In this part we want to find the pressure at which the lattice parameter a of Cu2SnPbS5 (P3m1) reaches 3.6852 Å, within 0.0010 Å. To answer this we ran calculations with rev-vdW-DF2 in VASP. The runs were limited to 0, 0.5, 1 and 2 GPa, so no other settings were available to us.

We started at 0 GPa and got 3.7122 Å.
So far the value is too high. We know that pressure usually shortens the lattice parameters, so the next step was 1 GPa, which gave 3.6985 Å.
The linear estimate from the last two runs is about 1.97 GPa. We used 2 GPa, the nearest available setting, which gives 3.6852 Å.
That lies within the tolerance of the target, so no more runs are needed.